Target density for FeSe (Cmme): search over biaxial strain in the (001) plane

The biaxial strain in the (001) plane is sought at which FeSe (Cmme) has a density of 5.72 g/cm³, to within 0.01 g/cm³. The density is calculated with rVV10 using the unnamed code. Calculations are available only at the following settings: -1.5, -0.75, 0, +0.75 and +1.5 %.

Run 1 is made at 0 % and gives 5.77 g/cm³.

It is known that stretching a crystal usually lowers its density. As the value was too high, the search moved to +1.5 %, and the result was 5.67 g/cm³.

A linear estimate based on the last two runs points to about +0.75 %, and the nearest available setting, +0.75 %, yields 5.72 g/cm³.

This lies within the tolerance of the target value, and the search ends here.

For reference, the runs are tabulated below in the order in which they were made.

```
strain (%)  density (g/cm³)
0                      5.77
1.5                    5.67
0.75                   5.72
```